The task is to find a strain along [110] under uniaxial stress for C (diamond). At that strain along [110] under uniaxial stress, the minimum direct gap should be 5.28 eV, within 0.02 eV. Calculations with PBEsol in the unnamed plane-wave code answer this. The settings at which a calculation may be performed are restricted to -1.5, -1, -0.5 and 0 %.

At 0 %, the first run yields 5.57 eV.

An end setting was tried first, and the value was too high. The remaining settings all lie on one side of it. Next comes -0.5 %, which gives 5.47 eV.

A linear estimate from the last two runs points to about -1.45 %. The run at -1.5 % is the nearest possible. Its value is 5.27 eV.

The target is 5.28 eV, and this is within the tolerance. We stop here.